This search targets a lattice parameter a of 6.68 Å, within 0.01 Å, for Ge2Sn2SeS3 (Pm), varying the pressure. All runs use PBEsol in GPAW. Runs can be performed at 0, 2, 4 and 6 GPa, and at no other setting.

The first run, at 0 GPa, gives 6.79 Å. It is known that pressure usually shortens the lattice parameters. As the value was too high, the search moved to 2 GPa, and the result was 6.73 Å.

A linear estimate based on the last two runs points to about 3.7 GPa, and the nearest available setting, 4 GPa, yields 6.68 Å. This lies within the tolerance of the target value, and the search ends here.